### Solving for the biaxial strain in the (001) plane at which HfSi2GeO8 (Imm2) reaches a target strain normal to the plane

We seek the biaxial strain in the (001) plane at which HfSi2GeO8 (Imm2) has a strain normal to the plane of 0.61 %, within 0.10 %. The calculations use PBEsol in VASP. We can run the calculation at -2, -1, +1 and +2 %, and at no other setting.

The search begins at +1 %. This gives -0.56 %. The value so far is too low. We know that a crystal that is stretched in a plane usually gets thinner across it. The next setting is therefore -1 %. It gives 0.61 %. This matches the target of 0.61 % within the tolerance. The search ends after two runs.